# Finding a crystal with a given mean nearest-neighbour distance among crystals that contain indium

Below, 10 crystals that contain indium are examined one at a time until one has a mean nearest-neighbour distance within 0.0100 Å of 1.9589 Å. Each mean nearest-neighbour distance is calculated with PBEsol in VASP. For all candidates the mean atomic mass is already known. It is listed here.

```
candidate            mean atomic mass (u)
InCo4Bi (P-6m2)                     93.26
In2Fe3 (R-3m)                       79.43
InAu4Sn (C2)                       170.23
AlIn2Sb2P (P3m1)                    88.52
ScTaInC (P3m1)                      88.18
AlIn2Sb3 (Pm)                      103.65
AlIn2BSb2As2 (Amm2)                 82.60
AlGa3In2N6 (Cm)                     45.82
In5As4P (I-4m2)                     90.48
InSi (rock salt)                    71.45
```

The choice is guided by what earlier results show for crystals that contain indium: where the mean atomic mass is higher, the mean nearest-neighbour distance is mostly larger as well. For the first candidate, AlIn2Sb3, the mean nearest-neighbour distance comes out as 2.7336 Å. The result lies above the target, so the search moves to a lower mean atomic mass. AlGa3In2N6, at 45.82 u, gives 1.9590 Å. This is the crystal we were looking for, and the search ends here.